Among 9 crystals that contain germanium, a crystal with a minimum direct gap of 4.54 eV, within 0.10 eV, was sought. Candidates were calculated one after another with PBE in GPAW 26.7.0. Earlier calculations had already given the formation energy of every candidate. These values were as follows.

```
candidate   structure  formation energy (eV/atom)
Si5Ge            P31m                        0.02
TiGeO4          P-4m2                       −2.13
ZnGeO3           C2/c                       −1.51
In2Ge2O7         C2/m                       −1.59
Sc2SiGeO7          Cm                       −2.80
GePSe3         P2_1/c                       −0.14
Si3Ge2C5         P3m1                        0.03
TiGe2O6          C222                       −2.01
CdSiGeSnO7         P1                       −1.81
```

Earlier results for crystals that contain germanium had shown that those with a higher formation energy mostly had a smaller minimum direct gap. This guided the choice of candidates.

Calculation began with Si3Ge2C5, whose minimum direct gap came out at 3.20 eV. The value lay below the target. ZnGeO3, with a lower formation energy of −1.51 eV/atom, was calculated next and gave 2.20 eV. The result for ZnGeO3 moved away from the target, against the rule of thumb, so the formation energy was not all that counted. The search went on. Since the value was below the target, the search moved to a lower formation energy with Sc2SiGeO7, at −2.80 eV/atom, which gave 4.51 eV. With this result, the crystal that had been sought was found after three runs.